The task is to find which of 9 crystals that contain zinc has an elastic constant C44 of 36.3 GPa, to within 4.0 GPa. The elastic constant C44 is calculated for one candidate at a time with HISS in the unnamed code. The table below lists the mean nearest-neighbour distance of every candidate, as obtained in earlier calculations.

| candidate | mean nearest-neighbour distance (Å) |
|---|---|
| NaZn2AlTe4 (I-42m) | 2.67 |
| Zn2SiSnO6 (R3) | 1.85 |
| Zn2Si (antifluorite) | 2.54 |
| ZnCd3Te4 (P3m1) | 2.76 |
| Zn2AlAuTe4 (I-42m) | 2.64 |
| Zn2SeO (P-4m2) | 2.17 |
| HfZn2SiO6 (R3) | 1.85 |
| ZnS (wurtzite) | 2.33 |
| Zn2AlAgTe4 (I-42m) | 2.65 |

In crystals that contain zinc, earlier calculations show the elastic constant C44 tending to be lower when the mean nearest-neighbour distance is larger. Candidates are chosen with this in mind. First candidate: Zn2AlAgTe4, giving an elastic constant C44 of 30.5 GPa. Next comes Zn2AlAuTe4, chosen for its smaller mean nearest-neighbour distance of 2.64 Å because the last result was too low, and it yields 33.7 GPa. That matches the target of 36.3 GPa, so this is the crystal being looked for.